Which of 13 crystals that contain sulfur reaches a volume per atom of 20.931 Å³, within 0.500 Å³? We answer by computing candidates in turn with SevenNet-0 in SevenNet.

The mean atomic mass is already known for every candidate, as listed below.

```json
[
  {"candidate": "Pb4SeS3 (Pm-3m)", "mean atomic mass (u)": 125.5},
  {"candidate": "YPbPS (P4/mmm)", "mean atomic mass (u)": 89.8},
  {"candidate": "Cr2CuS4 (I4_1/amd)", "mean atomic mass (u)": 42.3},
  {"candidate": "CsKZnS2O6 (R3m)", "mean atomic mass (u)": 36.1},
  {"candidate": "Pb6SeS5 (C2/m)", "mean atomic mass (u)": 123.5},
  {"candidate": "MgZnCd2S4 (R3m)", "mean atomic mass (u)": 55.3},
  {"candidate": "Nb2GeS (Imm2)", "mean atomic mass (u)": 72.6},
  {"candidate": "Zn2SO (P-4m2)", "mean atomic mass (u)": 44.7},
  {"candidate": "Li2Ga2SeS3 (C2)", "mean atomic mass (u)": 41.1},
  {"candidate": "GaCuSeS (I2_12_12_1)", "mean atomic mass (u)": 61.1},
  {"candidate": "V4AlS8 (F-43m)", "mean atomic mass (u)": 37.5},
  {"candidate": "LiNbS2 (P3m1)", "mean atomic mass (u)": 41.0},
  {"candidate": "KBiS2 (P4/mmm)", "mean atomic mass (u)": 78.0}
]
```

Previous results on crystals that contain sulfur indicate that the volume per atom is mostly larger where the mean atomic mass is higher. The search relies on this trend.

The first candidate is YPbPS. Its volume per atom comes out as 24.528 Å³.

The result is too high. We therefore pick a crystal with a lower mean atomic mass: GaCuSeS, at 61.1 u. It gives 20.743 Å³.

The target, 20.931 Å³, is thus met by this crystal. In total the search took two runs.